The question is which of 13 cadmium-doped crystals reaches a change in volume per atom of 2.649 %, to within 0.100 %. Each candidate is calculated in turn using r2SCAN+rVV10 in the unnamed plane-wave code.

The table below lists the distance to the site's neighbours of every candidate, taken from earlier calculations.

| candidate | crystal structure | defect | mean distance to neighbours (Å) |
|---|---|---|---|
| LiCl | Immm | Cd-doped, +1.5% biaxial strain in the (110) plane, cell of 54 atoms | 2.79 |
| AlAgO2 | Pna2_1 | Cd-doped, cell of 32 atoms | 2.15 |
| Cu2ZnSnS4 | I-42m | Cd-doped, cell of 40 atoms | 2.51 |
| Mg2GeO4 | spinel | Cd-doped, cell of 56 atoms | 2.22 |
| Pt2Bi2O7 | Fd-3m | Cd-doped, cell of 44 atoms | 2.43 |
| Mg3Sc2Ru | P4/mmm | Cd-doped, cell of 54 atoms | 3.11 |
| Ge3Sb2Se6 | R3m | Cd-doped, cell of 33 atoms | 2.83 |
| InCuSe2 | I-42d | Cd-doped, cell of 32 atoms | 2.63 |
| Cs3K2AgSb2 | R-3m | Cd-doped, cell of 32 atoms | 2.71 |
| In3AgP2Se2 | P-4m2 | Cd-doped, cell of 32 atoms | 2.54 |
| YScGaN3 | P3m1 | Cd-doped, cell of 24 atoms | 2.36 |
| ScVO4 | I4_1/a | Cd-doped, cell of 24 atoms | 2.28 |
| InAs | wurtzite | Cd-doped, cell of 36 atoms | 2.62 |

Earlier results for cadmium-doped crystals show that those with a larger distance to the site's neighbours mostly have a smaller change in volume per atom. This was used to guide the choice of the next candidate.

The first calculation, for Cd-doped YScGaN3, gives 1.272 %. Too low, so a crystal with a smaller distance to the site's neighbours is tried: Cd-doped Mg2GeO4, at 2.22 Å, which gives 1.596 %. Since the value is too low, the next candidate is Cd-doped AlAgO2, with a smaller distance to the site's neighbours of 2.15 Å. Its result is 2.601 %. The search stopped here, since this crystal gives the required value within the tolerance.